### Using biaxial strain in the (001) plane to steer ZrN (rock salt) toward a chosen Drude plasma energy

Target: a Drude plasma energy of 9.169 eV for ZrN (rock salt), with a tolerance of 0.020 eV. The setting to vary is the biaxial strain in the (001) plane, and the calculations use PBEsol in the unnamed code. Only the settings -3, -2, -1 and 0 % are available, so the search is limited to these values.

Run one is at 0 %. It gives 8.936 eV. The value from the first run, made at the extreme setting, is too low. With only one direction left, we take -1 % next. The result is 9.013 eV. The linear estimate from the last two runs puts the target near -3.0 %. We run at -3 %, the closest setting available, and get 9.264 eV. Following a straight line through the two latest results, the target should lie near -2.2 %. The run at -2 %, the nearest setting, gives 9.164 eV. This meets the target of 9.169 eV within the tolerance. The search is complete.